**Search over pressure for a target mean nearest-neighbour distance of Ir (hcp)**

For Ir (hcp), the pressure is varied until the mean nearest-neighbour distance comes to 2.706 Å within 0.002 Å. Method: r2SCAN, program: GPAW. No settings other than 0, 5, 10, 15 and 20 GPa can be run.

Starting at 0 GPa, a value of 2.717 Å is found. Result so far: too high. It is known that pressure usually brings the atoms closer together. Accordingly, 10 GPa was run next and gave 2.694 Å. The last two runs, joined by a straight line, put the target near 4.8 GPa. At 5 GPa, the nearest available setting, 2.705 Å is obtained. The result lies within the tolerance of the target, so the search was ended after three runs.